Search over biaxial strain in the (0001) plane for Mo2N (R-3m). Goal: volume per atom = 11.898 Å³ within 0.010 Å³. Runs: PET-OMat-S, UPET. Runs are available only at -2.25, -1.5, -0.75 and 0 %.

The first calculation, at 0 %, gives 12.064 Å³. Because stretching a crystal usually gives it more volume, a value that is too high calls for a step toward −1.5 %. Run at −1.5 %: 11.894 Å³.

That meets the tolerance. No further runs needed. Exactly 11.898 Å³ would lie near −1.465 %, interpolating between the runs.